### Crystals that contain lanthanum: selection by density

Which of 9 crystals that contain lanthanum has a density of 4.97 g/cm³, within 0.06 g/cm³? Candidates are run in turn with PBEsol in VASP.

The mean atomic mass is already known for all candidates and is listed as follows.

```
candidate    structure  mean atomic mass (u)
La3AgAu2O6        C2/m                 84.54
LaEuV2O8         I-4m2                 43.40
La3Ag         P6_3/mmc                131.15
LaFe4Sb12         Im-3                107.26
LaY2GaO6          P3m1                 48.24
La2LuAlO6       P4/mmm                 57.58
La4Sb3As         Pm-3m                124.48
Li3LaBi2         P-3m1                 96.28
La4Al3GaO12        R-3                 44.91
```

Guiding rule, from earlier results for crystals that contain lanthanum: the mean atomic mass and the density mostly rise together, so a higher mean atomic mass points to a higher density.

First candidate: La3Ag. Calculated density: 7.55 g/cm³.

Above target. The next candidate, LaEuV2O8, has a lower mean atomic mass of 43.40 u and returns 5.01 g/cm³.

The value agrees with 4.97 g/cm³ within tolerance, which identifies this crystal as the one being searched for.